## Determination of the pressure yielding a specified volume per atom for VGaGe2 (R3m)

A volume per atom of 15.78 Å³, within 0.03 Å³, was sought for VGaGe2 (R3m) by varying the pressure. All runs were performed with PBE+D3(BJ) in VASP 6.6.1. Only the values 0, 1, 2 and 3 GPa can be sampled in the calculations.

The search was begun at 0 GPa, where 16.29 Å³ was obtained. Because pressure lowers the volume per atom, a value that is too high indicates on which side the next setting should lie. Accordingly, 2 GPa was tried, with a result of 15.93 Å³. A straight line through the last two runs reaches the target at about 2.8 GPa. The nearest available setting, 3 GPa, gave 15.77 Å³. As this falls within the tolerance, no further settings were examined.

The table below gives every run in the sequence in which it was carried out.

<table>
<tr><th>pressure (GPa)</th><th>volume per atom (Å³)</th></tr>
<tr><td>0</td><td>16.29</td></tr>
<tr><td>2</td><td>15.93</td></tr>
<tr><td>3</td><td>15.77</td></tr>
</table>